This search targets a mean nearest-neighbour distance of 2.496 Å, within 0.002 Å, for ScVSi2 (Pmn2_1), varying the biaxial strain in the (001) plane. All runs use PET-MAD-S 1.6 in UPET. Calculations are available only at the following settings: -2, -1, 0, +1 and +2 %.

At -2 %, the first run yields 2.455 Å. It is known that stretching a crystal usually moves its atoms apart. As the value was too low, the search moved to 0 %, and the result was 2.476 Å. The linear estimate from the last two runs is about +1.9 %. The run is made at +2 %, the nearest available setting, and gives 2.495 Å. The result agrees with the target of 2.496 Å within the tolerance, so no further runs were made.